**A wanted strain normal to the plane for Zn2TeSe (R3m): finding the right biaxial strain in the (0001) plane**

In this example, the biaxial strain in the (0001) plane is sought at which the strain normal to the plane of Zn2TeSe (R3m) reaches -1.35 %, within 0.10 %. The question is answered by calculations with PET-MAD-S 1.6 in UPET 0.3.1. For this question, the settings at which runs can be carried out are -2.4, -1.2, +1.2 and +2.4 %, and no others.

First, the calculation is run at +1.2 %, giving -0.67 %. The result obtained so far is too high. This can be corrected by using the fact that a crystal that is stretched in a plane usually gets thinner across it. On that basis +2.4 % is chosen, giving -1.31 %. The difference from the target, -1.35 %, is now within the tolerance, so the search can be ended.